Searching sheets that contain selenium for a target electron affinity

Among 9 sheets that contain selenium, the question is which has an electron affinity of 4.971 eV, within 0.050 eV. To answer it, candidates are calculated in turn with PBE+D3 in CP2K. The crystal structures were relaxed beforehand with PBE+D3(BJ), a different method from the one used for the values here.

Earlier calculations give the band gap for every candidate, as listed below.

| candidate | form | band gap (eV) |
|---|---|---|
| Ga2TeSe | 4 layers | 0.6 |
| Bi2Sb4Te3Se6 | single layer | 0.8 |
| GeSn2Se6 | 2 layers | 0.3 |
| Bi4Te5Se | 2 layers | 0.5 |
| AlAuSe2 | 2 layers | 0.6 |
| InCuP2Se6 | 2 layers | 0.8 |
| GaSe | single layer | 2.0 |
| In2Sb2Te3Se3 | 2 layers | 0.4 |
| SnSe2 | 5 layers | 0.5 |

Earlier data on sheets that contain selenium show a tendency that helps here. Those with a larger band gap mostly have a smaller electron affinity, and the next candidate is chosen accordingly. For Bi4Te5Se, the first candidate, the calculated electron affinity is 4.417 eV. The value is too low. A smaller band gap should help, so GeSn2Se6 (0.3 eV) is next. Its result is 5.517 eV. The last two points, on a straight line, reach the target at a band gap near 0.4 eV. The nearest candidate still untried is In2Sb2Te3Se3 (0.4 eV), which gives 4.999 eV. With this result the search is complete, and this is the crystal that was looked for.